The question was which of 11 crystals of space group Cm that contain nitrogen has an estimated Vickers hardness of 9.0 GPa, within 0.6 GPa. We calculated the estimated Vickers hardness for one candidate at a time with PBEsol in VASP.

From earlier calculations we had the following values of mean nearest-neighbour distance for the candidates.

```
candidate,mean nearest-neighbour distance (Å)
Al2GaB3N6,1.6672
AlGaB2N4,1.6656
Ga3AlN4,1.9195
GaAl3N4,1.8976
Al4PN3,1.9614
AlGa2P2N,2.0772
B6PN5,1.5967
Al4As2PN,2.1656
GaIn3N4,2.0491
AlIn3N4,2.0208
AlGa2B3N6,1.6451
```

We used a trend from earlier results for crystals of space group Cm that contain nitrogen: those with a larger mean nearest-neighbour distance mostly have a lower estimated Vickers hardness.

1. The first candidate was Ga3AlN4, and its estimated Vickers hardness came out as 16.7 GPa.
2. Too high. The next candidate, GaIn3N4, had a larger mean nearest-neighbour distance of 2.0491 Å and came out at 9.4 GPa.

This was the crystal we were looking for, so the search ended after two runs.